We calculate the formation energy of 10 crystals of space group P2/m one after the other with PBE in CP2K, until a value lies within 0.06 eV/atom of -0.50 eV/atom.

For each candidate, the mean nearest-neighbour distance is known from earlier calculations:

\begin{tabular}{lr}
\hline
candidate & mean nearest-neighbour distance (Å) \\
\hline
Ti4Si3Ge & 2.6199 \\
HfTiTaNbN4 & 2.1910 \\
TaMo7 & 2.7360 \\
Hf4Si3Ge & 2.7070 \\
Zr4Si3Ge & 2.7280 \\
Pb6Te5Se & 3.2231 \\
ZrVMo2 & 2.6892 \\
TiTa2VC4 & 2.1692 \\
TaRe2Mo & 2.7131 \\
HfTiNb2N4 & 2.1778 \\
\hline
\end{tabular}

For crystals of space group P2/m, earlier results indicate that the formation energy is mostly higher where the mean nearest-neighbour distance is larger. The choice of candidates follows this trend.

First, ZrVMo2 is calculated. Its formation energy is 0.07 eV/atom. Too high. Next is HfTiTaNbN4, whose mean nearest-neighbour distance is smaller at 2.1910 Å. Result: -1.46 eV/atom. Linear estimate from the last two results: a mean nearest-neighbour distance of about 2.5036 Å. Nearest remaining candidate: Ti4Si3Ge (2.6199 Å). Result: -0.49 eV/atom. This crystal fits the requirement within the tolerance, which completes the search after three runs.